Target: a longitudinal speed of sound of 6.96 km/s ± 0.02 km/s for TiRu (CsCl type). Parameter varied: pressure. Method: PBEsol, Quantum ESPRESSO 7.5. Calculations can be carried out at the following settings only: 0, 3, 6 and 9 GPa.

Starting at 0 GPa, the calculation yields 6.68 km/s. Since the result at the extreme setting was already too low, the search continues on the one remaining side with 6 GPa, which gives 6.90 km/s.

Drawing a straight line through the two latest results puts the target near 7.6 GPa, so the next run is at 9 GPa. It gives 7.00 km/s. Settings 6 GPa and 9 GPa are neighbours, and the target of 6.96 km/s lies between their results. Neither result is acceptable. The closest is that for 9 GPa, namely 7.00 km/s, and linear interpolation between the two suggests the target would be met at about 7.8 GPa.